Which of these 11 hafnium vacancies in crystals that contain selenium has a defect formation energy of 5.952 eV, within 0.050 eV? To find out, I calculate the defect formation energy for one candidate at a time with PBE+D3(BJ) in VASP 6.6.1.

Earlier calculations give the maximum shift of a host atom for every candidate, as follows:

```
candidate,crystal structure,defect,max. shift of a host atom (Å)
HfPtSe3S,P3m1,"Hf vacancy, cell of 23 atoms",0.623
HfPtSe2S2,Pm,"Hf vacancy, cell of 23 atoms",0.471
HfSnSe4,P-3m1,"Hf vacancy, cell of 23 atoms",0.090
Zr2Hf2Se7S,Pm,"Hf vacancy (next to 1 S and 5 Se), cell of 23 atoms",0.703
ZrHfSe4,P-3m1,"Hf vacancy, +1.5% biaxial strain in the (0001) plane, cell of 23 atoms",0.822
HfSnSe3S,P3m1,"Hf vacancy, cell of 23 atoms",0.135
HfPtSnSe6,P3m1,"Hf vacancy, cell of 35 atoms",0.196
Hf3Ti2Te4Se6,P3m1,"Hf vacancy (site 2 of 3), cell of 44 atoms",0.223
Hf2TeSe3,P2_1/m,"Hf vacancy (next to 6 Se), cell of 23 atoms",1.858
Hf2Te3Se,P3m1,"Hf vacancy (next to 3 Se and 3 Te), cell of 23 atoms",1.817
HfSeS,P2/m,"Hf vacancy (next to 4 S and 2 Se), −3% biaxial strain in the (100) plane, cell of 23 atoms",0.478
```

In earlier results for hafnium vacancies in crystals that contain selenium, the ones with a larger maximum shift of a host atom were mostly the ones whose defect formation energy was lower, and that guided the order of the search.

First came the Hf vacancy in HfPtSe3S. Its defect formation energy came out at 6.535 eV. That is too high, so the next candidate has a larger maximum shift of a host atom: the Hf vacancy in Zr2Hf2Se7S, with 0.703 Å. It gave 6.472 eV. Too high, so the search moved to a larger maximum shift of a host atom. The next candidate, the Hf vacancy in ZrHfSe4 with 0.822 Å, gave 5.943 eV. Since that is close enough to 5.952 eV, this crystal is the one the search was meant to find, and the search ends after three runs.